Out of 10 crystals of the CsCl type that contain iridium, we want the one with a volume per atom of 17.9 Å³, within 0.2 Å³. Candidates are calculated in turn with r2SCAN, using GPAW 26.7.0. For all candidates the mean atomic mass is known in advance:

```
candidate,mean atomic mass (u)
LuIr,183.6
ZnIr,128.8
IrSi,110.2
ScIr,118.6
IrPb,199.7
AuIr,194.6
HfIr,185.4
AlIr,109.6
YIr,140.6
ZrIr,141.7
```

Among crystals of the CsCl type that contain iridium, a higher mean atomic mass has mostly gone with a larger volume per atom in earlier results. That guides which candidate we try. The first calculation, for IrSi, gives a volume per atom of 13.3 Å³. Below the target, so a higher mean atomic mass is next: LuIr with 183.6 u. Result: 18.6 Å³. Above the target, so a lower mean atomic mass is next: ZrIr with 141.7 u. Result: 17.9 Å³. That matches the target 17.9 Å³ within the tolerance, so this is the crystal we wanted.